This page records a search among 8 crystals of space group R-3m that contain selenium for a Grüneisen parameter of 1.372 (tolerance 0.010). Each candidate was calculated individually with PBEsol as implemented in Quantum ESPRESSO 7.5. The shear modulus of each candidate is known from earlier calculations and is listed in the table below.

```
candidate,shear modulus (GPa)
NaYSe2,26.55
KYSe2,24.93
NaInSe2,25.37
LiYSe2,28.27
RbLaSe2,19.84
YTlSe2,26.23
RbScSe2,26.66
LiInSe2,30.19
```

Among crystals of space group R-3m that contain selenium, a higher shear modulus has in earlier results mostly gone together with a larger Grüneisen parameter, and the search makes use of this.

For YTlSe2, the first candidate, the calculated Grüneisen parameter is 1.608.

As the result exceeds the target, the search moves to a lower shear modulus. The next candidate, RbLaSe2 (19.84 GPa), yields 1.352.

As the result falls short of the target, the search moves to a higher shear modulus. The next candidate, KYSe2 (24.93 GPa), yields 1.366.

The result falls within the tolerance, so this crystal is the one that was looked for, and the search ends after three runs.